Using VASP with PBE+D3(BJ), candidates from 8 crystals of space group Pm are calculated one by one until one has a mean nearest-neighbour distance of 2.688 Å within 0.008 Å. Each candidate's mean atomic mass is known in advance and listed below.

```
candidate    mean atomic mass (u)
Re3MoTe8                    139.6
Al8Se5S3                     44.2
Al8Te2Se5S                   56.1
Mo4TeSeS6                    65.2
Nb2W2TeSeS6                  79.4
AlInB6P4N4                   24.2
As2SeSBrCl                   62.7
Zr3TiSe6S2                   71.6
```

Earlier results for crystals of space group Pm show that those with a higher mean atomic mass mostly have a larger mean nearest-neighbour distance. This guides the choice. First up: Mo4TeSeS6, with a mean nearest-neighbour distance of 2.438 Å. Since the result falls short of the target, Nb2W2TeSeS6 follows, with a higher mean atomic mass of 79.4 u, and yields 2.454 Å. Below target, so the search moves to a higher mean atomic mass: Re3MoTe8 at 139.6 u gives 2.683 Å. This crystal is the one sought, matching 2.688 Å. The search ends after three runs.